# Finding the biaxial strain in the (001) plane that gives MnO2 (Pnma) a chosen mean nearest-neighbour distance

Runs with SevenNet-l3i5 in SevenNet 0.13.0 are used to find the biaxial strain in the (001) plane that brings the mean nearest-neighbour distance of MnO2 (Pnma) to 1.940 Å, within 0.002 Å. Calculations are available only at -3, -1.5, 0, +1.5 and +3 %.

A first run at 0 % yields 1.929 Å. +3 % comes next and gives 1.950 Å. It was chosen because the value so far is too low and stretching a crystal usually moves its atoms apart. The last two runs, joined by a straight line, point to about +1.6 %. At +1.5 %, the nearest available setting, the value is 1.940 Å. That is close enough to 1.940 Å. The search needed three runs in all.